Finding a crystal with a set ionisation energy among films with (11-20) faces that contain phosphorus

Task: among 11 films with (11-20) faces that contain phosphorus, find one with an ionisation energy of 5.7 eV ± 0.1 eV. Each candidate is calculated separately with PBE in VASP 6.6.1. Previous calculations provide the band gap for each candidate, shown in the table.

\begin{tabular}{lrrr}
\hline
candidate & crystal structure & film & band gap (eV) \\
\hline
AlIn2P3(11-20) & P3m1 & 6.2 Å & 0.770 \\
Al2Ga2AsP3(11-20) & R3m & 3.9 Å & 1.990 \\
Ga3AsP2(11-20) & P3m1 & 7.9 Å & 1.204 \\
AlB2SbP2(11-20) & P3m1 & 7.2 Å & 0.341 \\
In5As2P3(11-20) & R3m & 4.3 Å & 1.706 \\
AlIn4As3P2(11-20) & R3m & 6.4 Å & 0.633 \\
AlIn4As2P3(11-20) & R3m & 4.2 Å & 1.805 \\
Al2Ga3As3P2(11-20) & R3m & 6.0 Å & 0.407 \\
GaBP2(11-20) & P3m1 & 8.8 Å & 0.635 \\
Li3P(11-20) & P6\_3/mmc & 8.5 Å & 0.926 \\
AlInP2(11-20) & R3m & 4.1 Å & 2.085 \\
\hline
\end{tabular}

In earlier results for films with (11-20) faces that contain phosphorus, band gaps and ionisation energies mostly rise together: a larger band gap, a higher ionisation energy. The selection follows this trend.

1. Starting with Al2Ga3As3P2(11-20), the ionisation energy comes out at 5.3 eV.
2. Below the target. Next is Li3P(11-20), whose band gap is larger at 0.926 eV, with a result of 3.9 eV.
3. With Li3P(11-20) the result moved the wrong way, which shows that the band gap does not account for everything. Since that is too low, AlInP2(11-20), with a larger band gap of 2.085 eV, is next. Result: 5.7 eV.

The crystal fits the target 5.7 eV. The search is finished.